The aim is the pressure that brings the maximum zone-centre phonon frequency without LO shift of LiPbN (P4_2/mmc) to 812 cm⁻¹ within 6 cm⁻¹. The calculations use PBE in the unnamed plane-wave code. Calculations are available only at 0, 1.5, 3, 4.5 and 6 GPa.

At 0 GPa, the first calculation yields 716 cm⁻¹.

Starting from an extreme setting, the first run fell short of the target. With one side of the range excluded, 3 GPa was chosen next and gave 781 cm⁻¹.

Drawing a straight line through the last two results gives about 4.4 GPa for the target. At 4.5 GPa, the nearest setting available, the result is 811 cm⁻¹.

The target of 812 cm⁻¹ is thus met within the tolerance, and the search stops here.